### Matching a target band gap among crystals of space group P2_1/m

The aim is to find, among 10 crystals of space group P2_1/m, one with a band gap of 1.12 eV, give or take 0.20 eV. Candidates are calculated one by one with r2SCAN in VASP. Each candidate's mean nearest-neighbour distance is available from earlier work, summarised here:

| candidate | mean nearest-neighbour distance (Å) |
|---|---|
| Y2O3 | 2.2539 |
| Si5Sn | 2.3839 |
| TaNbS5 | 2.2572 |
| KBrO3 | 1.8889 |
| Sc3BN4 | 1.8819 |
| KClO3 | 1.7482 |
| CuAg2Sn | 2.7536 |
| KIO3 | 2.0079 |
| Si2GeSb4 | 2.6380 |
| SrSO3 | 1.7506 |

Earlier results for crystals of space group P2_1/m show that those with a larger mean nearest-neighbour distance mostly have a smaller band gap, which helps guide the choice.

Candidate one is Si2GeSb4, and it gives 0.00 eV. The result is below the target. Moving to a smaller mean nearest-neighbour distance, we try Si5Sn (2.3839 Å), which gives 0.41 eV. Joining the last two results with a straight line suggests a mean nearest-neighbour distance near 1.9439 Å. Among those left, KBrO3 is nearest with 1.8889 Å. It comes out at 4.76 eV. The last two results, taken on a straight line, suggest a mean nearest-neighbour distance of roughly 2.3031 Å. Nearest to that among the rest is TaNbS5 (2.2572 Å), giving 1.17 eV. That matches 1.12 eV closely enough, so this crystal is the one.